Calculations with the unnamed plane-wave code at the HSE06 level were carried out candidate by candidate to find which of 10 crystals of space group I-42d has a minimum direct gap of 10.4 eV within 0.1 eV.

The following table collects the mean nearest-neighbour distances of the candidates, which are known from earlier calculations.

| candidate | mean nearest-neighbour distance (Å) |
|---|---|
| InCuTe2 | 2.6619 |
| AlCuTe2 | 2.6125 |
| ZnBeTe2 | 2.5010 |
| CuInS2 | 2.3783 |
| AgInTe2 | 2.8113 |
| ScCuSe2 | 2.4976 |
| CdGeP2 | 2.3942 |
| CO2 | 1.3828 |
| Hf2GeN4 | 1.9155 |
| GaCuTe2 | 2.6073 |

Since earlier results for crystals of space group I-42d show that a larger mean nearest-neighbour distance mostly goes with a smaller minimum direct gap, the candidates are chosen with this in mind. The search starts with InCuTe2, which yields a minimum direct gap of 1.0 eV. The value lies below the target, and the next candidate, CO2, has a smaller mean nearest-neighbour distance of 1.3828 Å. It yields 10.4 eV. The search therefore ends with this crystal, which is the one that was sought.